The aim is to identify the strain along [0001] under uniaxial stress for which Zr6CN3 (R3) exhibits a volume per atom of 14.75 Å³ within 0.01 Å³. The calculations employ PBE as implemented in the unnamed plane-wave code. Calculations could be carried out only at 0, +0.75, +1.5 and +2.25 %.

An initial calculation at +1.5 % yields 14.86 Å³. The value obtained so far is too high. Since stretching a crystal usually gives it more volume, the next run used 0 %, which gave 14.75 Å³. With this result inside the tolerance, the search is complete after two runs in total.